The goal is to find the biaxial strain in the (0001) plane that brings the volume per atom of Ga2In3P5 (R3m) to 23.76 Å³, with a tolerance of 0.07 Å³. Each run is a SevenNet-0 calculation in SevenNet 0.13.0. The settings you can choose from are -4.5, -3, -1.5 and 0 %, and nothing in between can be run.

We start at 0 % and get 24.18 Å³.

At this point the result is too high, and stretching a crystal usually gives it more volume. The search therefore continues with -3 %, which yields 23.29 Å³.

Drawing a straight line through the last two results, we expect the target at about -1.4 %. We run at the closest available setting, -1.5 %, and get 23.74 Å³.

That is close enough: -1.5 % gives 23.74 Å³, within the tolerance. The search is finished after three runs.